## Setting the Debye temperature of Zn4SiSn3P8 (C2) by share of Zn replaced by Cu

The aim here is to find the share of Zn replaced by Cu at which Zn4SiSn3P8 (C2) has a Debye temperature of 362.4 K, give or take 4.0 K. Each run uses PET-MAD-S 1.6 in UPET. For this, the options are 25, 50, 75 and 100 %, with nothing outside that list.

First up is 50 %, giving 334.3 K.

This is too low, and the right direction is not yet known. At 100 %, the second run gives 271.4 K.

A linear estimate from the last two runs points to about 28 %. The closest setting we can use is 25 %, and it gives 360.6 K.

Close enough to 362.4 K, so no further runs are needed.

The table that follows gathers the runs described above, listed in the order they were made.

| share replaced (%) | elastic Debye temperature (K) |
|---|---|
| 50 | 334.3 |
| 100 | 271.4 |
| 25 | 360.6 |